**Finding the right strain along [001] under uniaxial stress for a chosen uniaxial stress in Li3VO4 (Pnma)**

The goal is a uniaxial stress of 1.66 GPa for Li3VO4 (Pnma), give or take 0.10 GPa. The question is what strain along [001] under uniaxial stress gets there. We use PET-OMAD-S+D3(BJ) calculations in UPET to find out. Runs were possible at a fixed set of settings only. These were -3, -1.5, +1.5 and +3 %.

A first calculation at -1.5 % gives -0.61 GPa. The current value is too low. Here the physics helps, since more stretching needs more tensile stress. The next setting is therefore +3 %. It gives 1.66 GPa. The value is within the tolerance. No further runs are needed.